**Searching among crystals that contain titanium for a set value of effective electron mass**

The question is which of 11 crystals that contain titanium has an effective electron mass of 1.41 mₑ, within 0.09 mₑ. The effective electron mass is calculated one candidate at a time with LDA in SIESTA 5.4.2. Structural relaxation was done separately, using PBEsol. The minimum direct gap of each candidate is known from earlier calculations. The values are listed below.

| candidate | structure | minimum direct gap (eV) |
|---|---|---|
| Zr2TiSiO8 | I-4 | 3.4 |
| Ba2HfTiO6 | Pmm2 | 2.7 |
| TiSi3O8 | R-3m | 4.3 |
| TiSi2Ge3N8 | Pm | 2.2 |
| TiCO4 | P6_3mc | 3.5 |
| SrTiAl2O6 | P4/mmm | 0.9 |
| ZrTiO4 | Cm | 2.9 |
| Ti2Pt2SiGe | R3m | 1.2 |
| Ti3GeO8 | P312 | 3.5 |
| HfTi2O6 | P-3m1 | 1.7 |
| TiMn2SnO6 | R3 | 0.7 |

The choice of candidates follows a trend seen in earlier results for crystals that contain titanium. In these, a larger minimum direct gap usually comes with a larger effective electron mass.

The first candidate is Zr2TiSiO8. Its effective electron mass comes out as 2.16 mₑ. This is too high. A crystal with a smaller minimum direct gap is next: TiSi2Ge3N8, with 2.2 eV. It gives 1.37 mₑ. The tolerance is met by this crystal. The search took two runs in total.